Search for a target formation energy among crystals that contain calcium

Which of 14 crystals that contain calcium has a formation energy of −1.22 eV/atom, within 0.10 eV/atom? Candidates are calculated one at a time with PBEsol in VASP.

The table below lists the mean nearest-neighbour distance of each candidate, taken from earlier calculations.

| candidate | mean nearest-neighbour distance (Å) |
|---|---|
| CaGa2As2 (P2_1/c) | 2.58 |
| SrCaH4C2Cl2O6 (Cm) | 1.42 |
| Ca2HN (R-3m) | 2.45 |
| CaMgMn2Bi4 (Pmm2) | 2.98 |
| Ca3PbTe4 (Pm-3m) | 3.18 |
| Ca2PbO4 (Pbam) | 2.23 |
| CaPd5Se (P4/mmm) | 2.61 |
| SrCaTa2O6 (I-42m) | 2.13 |
| CaSn2O5 (C2/c) | 2.01 |
| CaTi2PbO6 (Amm2) | 1.98 |
| CaZrMn4Si4 (C2/m) | 2.43 |
| CaLi4Ta4PbO14 (Cmmm) | 2.03 |
| Ba2CaWSe6 (I4/m) | 2.68 |
| Ca2CuCl2O2 (I4/mmm) | 2.31 |

Earlier results for crystals that contain calcium show that those with a larger mean nearest-neighbour distance mostly have a higher formation energy. This was used to guide the choice.

Starting with CaLi4Ta4PbO14, the calculated formation energy is −2.68 eV/atom.

Too low a value calls for a larger mean nearest-neighbour distance. The next candidate, Ba2CaWSe6 with 2.68 Å, gives −1.21 eV/atom.

This is the crystal being searched for, and the search ends after two runs.